A search among crystals of space group R-3m that contain nitrogen for a given Young's modulus: progress report

We are looking for a crystal among 10 crystals of space group R-3m that contain nitrogen whose Young's modulus is 131 GPa, to within 8 GPa. Each candidate is calculated with MACE-MPA-0 in MACE, one after the other. For each candidate, the formation energy is known from previous calculations, as listed below.

```json
[
  {"candidate": "Y3In2N5", "formation energy (eV/atom)": -0.93},
  {"candidate": "Zr3CrN4", "formation energy (eV/atom)": -1.37},
  {"candidate": "Nb5C2N3", "formation energy (eV/atom)": -0.80},
  {"candidate": "VCdN2", "formation energy (eV/atom)": -0.26},
  {"candidate": "Ge5SnN8", "formation energy (eV/atom)": 0.07},
  {"candidate": "Hf4MoN5", "formation energy (eV/atom)": -1.50},
  {"candidate": "Zr6NbN7", "formation energy (eV/atom)": -1.64},
  {"candidate": "MgGa2N2", "formation energy (eV/atom)": -0.45},
  {"candidate": "Zr3Hf4N7", "formation energy (eV/atom)": -1.79},
  {"candidate": "V5CN4", "formation energy (eV/atom)": -0.92}
]
```

Earlier results for crystals of space group R-3m that contain nitrogen show that those with a higher formation energy mostly have a lower Young's modulus. We use this to guide the choice of candidates.

1. The search begins with Zr6NbN7, with a Young's modulus of 307 GPa.
2. Too high. We therefore moved to a higher formation energy and took VCdN2, with −0.26 eV/atom. It yields 126 GPa.

This crystal meets the target within the tolerance, so no further candidates were needed after two runs.